A search among crystals that contain oxygen for a given maximum zone-centre phonon frequency without LO shift

This page tracks a search through 8 crystals that contain oxygen for a maximum zone-centre phonon frequency without LO shift of 750 cm⁻¹ within 7 cm⁻¹, with each candidate calculated separately in the unnamed plane-wave code at the HISS+SOC level.

Earlier calculations already give the volume per atom of each candidate, as listed in the table below.

```
candidate  structure  volume per atom (Å³)
BaW2O6          C2/m                 14.92
MgP2O6          C2/m                 11.24
IrO2          rutile                 10.41
SrW2O6          C2/m                 13.83
MgBi2O6         C2/m                 13.22
MgSb2O6         C2/m                 12.07
WO3        ReO3 type                 13.32
Ca2ZnWO6        I4/m                 11.61
```

The choice is guided by a pattern seen in earlier results for crystals that contain oxygen: a larger volume per atom mostly comes with a lower maximum zone-centre phonon frequency without LO shift.

Starting with Ca2ZnWO6, the maximum zone-centre phonon frequency without LO shift is 914 cm⁻¹. The target lies below this value. The next crystal should have a larger volume per atom, and WO3, at 13.32 Å³, is chosen. Its result is 601 cm⁻¹. Fitting a straight line through the two most recent results gives a volume per atom of about 12.51 Å³, and the nearest remaining candidate, MgSb2O6 at 12.07 Å³, yields 861 cm⁻¹. Because the result is too high, we choose MgBi2O6 next, whose volume per atom of 13.22 Å³ is larger. Its value is 749 cm⁻¹. With this result the search is complete, as this crystal is the one we set out to find.